A screen of crystals with the bcc structure for a chosen Fermi velocity

Among 9 crystals with the bcc structure, the workflow searches for one with a Fermi velocity of 2.580 ×10⁵ m/s within 0.400 ×10⁵ m/s. The Fermi velocity is obtained from revPBE calculations in GPAW, one candidate at a time. Before the search begins, the mean nearest-neighbour distance of each candidate is taken from earlier calculations and listed in the table that follows.

| candidate | mean nearest-neighbour distance (Å) |
|---|---|
| V | 2.6151 |
| Mn | 2.4415 |
| Pt | 2.7489 |
| Fe | 2.4763 |
| Nb | 2.8757 |
| Al | 2.8143 |
| Sb | 3.2889 |
| Ti | 2.8373 |
| Au | 2.8946 |

The choice of candidates is guided by earlier results for crystals with the bcc structure: there, a larger mean nearest-neighbour distance mostly comes with a higher Fermi velocity.

The search begins with Al, which gives 15.853 ×10⁵ m/s.

Because the value is too high, the search turns to Fe, which has a smaller mean nearest-neighbour distance (2.4763 Å). The calculation gives 3.839 ×10⁵ m/s.

The result is above the target. The search therefore moves to a crystal with a smaller mean nearest-neighbour distance, Mn (2.4415 Å), which gives 2.523 ×10⁵ m/s.

This value matches 2.580 ×10⁵ m/s within the tolerance, so this crystal is the one that was looked for.